The question here is which of 10 crystals with the rock-salt structure reaches a mean nearest-neighbour distance of 2.888 Å, within 0.020 Å. Candidates are calculated one after the other with SG4, using VASP 6.6.1.

The following table shows the mean atomic mass of all candidates, known in advance.

```
candidate  mean atomic mass (u)
SnTe                        123
GaN                          42
AuSn                        158
InS                          73
PbTe                        167
GaP                          50
ZnTe                         96
GaSb                         96
GaAs                         72
InSe                         97
```

For crystals with the rock-salt structure, the mean atomic mass and the mean nearest-neighbour distance have mostly risen together in earlier results. Those with a higher mean atomic mass tend to have a larger mean nearest-neighbour distance, and this guides the choice. The search begins with GaSb, which gives 2.838 Å. That is below the target. The next candidate therefore has a higher mean atomic mass: InSe, at 97 u, which gives 2.895 Å. This crystal meets the target of 2.888 Å, which ends the search.